## A step-by-step search among crystals that contain tin for a target longitudinal speed of sound

The target is a longitudinal speed of sound of 2.75 km/s, with a tolerance of 0.10 km/s. There are 8 crystals that contain tin to choose from. We calculate them one at a time, with LDA in VASP.

The table below lists the mean atomic mass of every candidate. These values are already known.

```
candidate          mean atomic mass (u)
Sn4SeS7 (R3m)                        65
LiAuSn2 (P-3m1)                     110
K2SnBiAsS6 (P3)                      61
Si3Sn (R-3m)                         51
SnSiO4 (I-4m2)                       35
SnSe (rock salt)                     99
Sr2ZrSnO6 (Fm-3m)                    48
RbKSn2O3 (R-3m)                      59
```

For crystals that contain tin, a higher mean atomic mass mostly goes with a lower longitudinal speed of sound. Earlier results show this. It helps us pick the next candidate.

Let us begin with SnSe. Its longitudinal speed of sound is 4.02 km/s.

The value lies above the target. The next candidate should have a higher mean atomic mass. LiAuSn2 has 110 u, and it gives 2.80 km/s.

Here we have found the crystal we were looking for. No more candidates need checking.